The question addressed is which strain along [010] under uniaxial stress gives Zr2V3W4Mo (Cmm2) a mean nearest-neighbour distance of 2.607 Å to within 0.001 Å. The answer comes from a series of PBEsol calculations in SIESTA. Runs are possible only at the following settings: 0, +1, +2 and +3 %.

The first run, at 0 %, gives 2.615 Å.
With the starting setting at the edge of what is available and its result above the target, the search can only proceed in one direction. It moves to +2 %, where the calculation returns 2.607 Å.
This result lies within the tolerance around the target of 2.607 Å, so the search stops here after two runs.